I looked for the thickness of a film with (11-20) faces that brings the band gap of MgHgSe2 (R3m) to 1.427 eV, within 0.010 eV, using PBEsol in GPAW with local orbitals. The crystal structures were relaxed beforehand with a different method, r2SCAN. The calculations can only be done at 4.3, 6.4, 8.6 and 10.7 Å. Any answer has to come from that set.

The first run, at 8.6 Å, gives 1.386 eV. Too low. With only one point it isn't clear which way to move, so I tried 10.7 Å next and got 1.117 eV. The value moved away from the target, so 6.4 Å, on the other side, is next. The result is 1.421 eV. That sits within the tolerance of the target, so no further runs are needed. Total: three runs.